### Finding the biaxial strain in its plane that gives ZrSeS (single layer) a target mean nearest-neighbour distance

Which biaxial strain in its plane gives ZrSeS (single layer) a mean nearest-neighbour distance of 2.599 Å, within 0.001 Å? We address this with PBEsol calculations in GPAW. Calculations are available only at -1.6, -0.8, 0, +0.8 and +1.6 %.

At 0 %, the first calculation yields 2.587 Å. The result to date is too low. The next step follows from the fact that stretching a crystal usually moves its atoms apart. Setting +1.6 % gives 2.599 Å. This is within the tolerance, so no further run is needed.